### Matching a chosen formation energy among crystals that contain arsenic: a worked exercise

Exercise: search 13 crystals that contain arsenic for a formation energy of -2.22 eV/atom. The tolerance is 0.07 eV/atom. We calculate one candidate at a time with PBE+U in VASP. The table below gives the known mean atomic mass of every candidate.

```
candidate    structure  mean atomic mass (u)
CsNiAsO4        Pna2_1                 47.22
Cr2Tl2As2O7         P1                 59.58
Mg2FeAs2O8      P2_1/c                 29.41
Ti2MnAs2O10     P2_1/c                 30.70
BaNi2As2O8         R-3                 40.97
Rb2CoAs2O7     P-42_1m                 40.98
Mg2CrAsO6         Cmcm                 27.15
K3GdAs2S8         C2/c                 48.63
K2NiAs2O7     P2_12_12                 33.23
Sr2FeAs2O8        C2/m                 39.15
GdNi9As5      P6_3/mmc                 70.67
MnGa2As3O12         C2                 33.95
EuGa2As2          P2/m                 88.25
```

We can use a trend found in earlier results for crystals that contain arsenic. In these crystals, the formation energy is mostly higher where the mean atomic mass is higher. That guides our choice. The first candidate is K3GdAs2S8. Its formation energy comes out as -1.19 eV/atom. This is too high. So we choose a crystal with a lower mean atomic mass: Mg2CrAsO6, with 27.15 u. It gives -2.28 eV/atom. This is within the tolerance. So this crystal is the one we were looking for.